At what strain along [010] under uniaxial stress does the transverse strain of WMoO6 (Pm) reach 1.24 % within 0.10 %? Runs with rVV10 in VASP settle this. Calculations are available only at -2.4, -1.2, +1.2 and +2.4 %, so the answer must be chosen from these settings.

In the first run, at +2.4 %, the value obtained is -1.05 %. It is known that a crystal that is stretched in one direction usually shrinks across it. The present value is too low, so the search moves to +1.2 % and obtains -0.53 %.

A straight line through the two latest results gives about -2.9 % for the target. The nearest available setting, -2.4 %, yields 1.24 %. The target of 1.24 % is thereby reached within the tolerance, after three runs in total.

All runs discussed so far are collected in the following table in chronological order.

| strain (%) | transverse strain (%) |
|---|---|
| 2.4 | -1.05 |
| 1.2 | -0.53 |
| -2.4 | 1.24 |